The question addressed here is what biaxial strain in the (001) plane gives Co5NiPd (Cm) a density of 9.186 g/cm³, to within 0.010 g/cm³. Each step is a calculation with EAM, carried out in LAMMPS. The available settings are limited to -2, -1, 0, +1 and +2 %.

A first calculation at -2 % returns 9.403 g/cm³. It is known that stretching a crystal usually lowers its density. As the value at this point was too high, 0 % was chosen next and returned 9.273 g/cm³. Drawing a straight line through the last two results puts the target near +1.3 %. At +1 %, the nearest setting available, the value is 9.222 g/cm³. The last two runs, joined by a straight line, point to about +1.7 %. Taking the nearest available setting, +2 %, gives 9.186 g/cm³. The result falls within the tolerance, which completes the search.

Below is a complete list of the runs described in this section, in chronological order.

```
strain (%)  density (g/cm³)
-2                    9.403
0                     9.273
1                     9.222
2                     9.186
```